Calculations with HSE06@PBE in GPAW, done one candidate at a time, were used to find which of 10 crystals that contain mercury has a minimum direct gap of 1.17 eV, within 0.07 eV. The input structures are LDA-relaxed.

Candidates with their known mean atomic mass:

```
candidate             mean atomic mass (u)
Mg3Cd4HgSe8 (Pm)                     84.68
Cd2HgF6 (Immm)                       59.93
Mg5HgTe6 (P3m1)                      90.64
ZnCdHgS3 (Imm2)                      79.09
Cd2HgCl6 (Immm)                      70.90
Zn5HgTe6 (P3m1)                     107.76
Mg2HgSeS2 (Cm)                       65.38
Ga4Hg11P4Cl16 (C2/m)                 90.76
Zn2CdHg2Te5 (Cm)                    128.23
Mg3Cd4HgS8 (Pm)                      61.23
```

In crystals that contain mercury, the mean atomic mass and minimum direct gap have mostly moved in opposite directions in earlier results: a higher mean atomic mass, a smaller minimum direct gap. That is used to pick the next candidate.

The first run, for Mg3Cd4HgS8, gives 2.42 eV.

Above target, so the next candidate has a higher mean atomic mass: Ga4Hg11P4Cl16 at 90.76 u. It gives 3.15 eV.

The result for Ga4Hg11P4Cl16 moved away from the target, against the rule of thumb, so mean atomic mass is not the only factor. Since the value is too high, a higher mean atomic mass is needed. Zn2CdHg2Te5, with 128.23 u, gives 1.17 eV.

That is close enough to 1.17 eV to be within the tolerance, so this crystal is the one sought.